Screening crystals that contain oxygen by band gap on the k-point mesh

Which of 13 crystals that contain oxygen has a band gap on the k-point mesh of 3.5 eV, within 0.1 eV? To find out, I calculated the band gap on the k-point mesh of the candidates one at a time with PBE+U in VASP. Zero stands for any gap under 0.1 eV.

The following table gives the formation energy of the candidates, taken from earlier calculations.

\begin{tabular}{lr}
\hline
candidate & formation energy (eV/atom) \\
\hline
Mn2CdP2O10 (Fddd) & -2.12 \\
MnCrCd2O5 (Ima2) & -1.64 \\
Na2Co2O3F2 (C2) & -1.87 \\
Nb2FeCo2O8 (C2/c) & -2.29 \\
Sr3Ta2NiO9 (P-3m1) & -3.19 \\
K2Nb4Cr2O13 (C2/m) & -2.75 \\
Sr4Ni6MoO16 (Fmm2) & -1.77 \\
BaHoCo4O7 (Cmc2\_1) & -2.12 \\
SrLa2Fe2O7 (I4mm) & -2.88 \\
V3CoO7 (R-3) & -2.21 \\
CaFe2Si4O12 (C2) & -2.88 \\
Na8Fe2Ag6O9 (P-3) & -1.04 \\
KBa2V3O10 (P4/mmm) & -2.63 \\
\hline
\end{tabular}

Among crystals that contain oxygen, a higher formation energy has mostly gone together with a smaller band gap on the k-point mesh in earlier results, and this guided the search.

The first calculation, for K2Nb4Cr2O13, gave 0.6 eV. This value is too low. A lower formation energy was called for, so I chose SrLa2Fe2O7, at −2.88 eV/atom, which gave 2.8 eV. That is too low, so I took a crystal with a lower formation energy next: Sr3Ta2NiO9, with a formation energy of −3.19 eV/atom. It gave 3.5 eV. That result identifies the crystal I was looking for, and no further candidates were examined.